### Which biaxial strain in the (10-10) plane puts the minimum optical phonon frequency of SrGaSiH (P3m1) where I want it

Using r2SCAN in VASP, I vary the biaxial strain in the (10-10) plane until the minimum optical phonon frequency of SrGaSiH (P3m1) is 122 cm⁻¹ to within 1 cm⁻¹. For this, I am restricted to runs at -2.4, -1.2, 0, +1.2 and +2.4 %.

The first run, at +2.4 %, gives 118 cm⁻¹. My starting point was already at the end of the range, and the result there was too low. That leaves only one direction to go, so the next run was +1.2 %, which gave 122 cm⁻¹. This is within tolerance, so the search ends after two runs.